The target was a volume per atom of 12.7 Å³, within 0.1 Å³. The candidates were 14 crystals of space group R3. I calculated one at a time, with SevenNet-l3i5 in SevenNet 0.13.0. The mean atomic mass is already known for every candidate. Here it is:

```
candidate	mean atomic mass (u)
HfZn2GeO6	47.8
ScAlGa2O6	30.7
Li2GeTeO6	31.0
Y3GaO6	43.2
LaYScAlO6	39.6
TiIn3O6	48.8
YAlGa2O6	35.1
Sc2GaInO6	37.0
Lu3Ga4InO12	55.5
ScAl2GaO6	26.5
TaNbAg2O6	58.6
Ru8Si7Ge	67.4
MnFeBi2O6	62.5
Y2ScAlO6	34.6
```

Earlier results for crystals of space group R3 show that those with a higher mean atomic mass mostly have a larger volume per atom. I used that to pick the next candidate. I started with Ru8Si7Ge, which gave 13.5 Å³. The result was above the target. So I went to a lower mean atomic mass and chose MnFeBi2O6 (62.5 u). That gave 13.0 Å³. From the last two results, a linear estimate suggests a mean atomic mass of about 59.6 u. So I ran TaNbAg2O6, whose mean atomic mass of 58.6 u is closest. That gave 12.7 Å³. That matches 12.7 Å³ within the tolerance. This is the one. It took three runs.